Among 12 crystals that contain silver, a crystal with a mean nearest-neighbour distance of 2.67 Å (tolerance 0.01 Å) is sought. Each candidate is calculated separately with MACE-MPA-0+D3(BJ) in MACE.

Candidates and their known mean atomic mass:

```
candidate     structure  mean atomic mass (u)
GaAgTe2           I-42d                 108.2
AlAgS2             P3m1                  49.7
LiGa2AgSe4          I-4                  71.3
AlAgTe2           I-42d                  97.5
InAgSe2           I-42d                  95.2
Ag5I2F3            Immm                  85.0
MgAgPO4            Cmcm                  32.4
Ag2HgSiTe3Se         Cm                 113.3
AlAgSe2           I-42d                  73.2
In2CuAgS4         P-4m2                  66.2
AgCl           P6_3/mmc                  71.7
AlAgS2            I-42d                  49.7
```

Among crystals that contain silver, a higher mean atomic mass has mostly gone with a larger mean nearest-neighbour distance in earlier results. The next candidate is chosen on this basis. Candidate 1: Ag5I2F3. Calculated mean nearest-neighbour distance: 2.53 Å. The value is too low. AlAgTe2, with its higher mean atomic mass of 97.5 u, is calculated next and yields 2.67 Å. The search is complete: the crystal sought has been identified after two runs.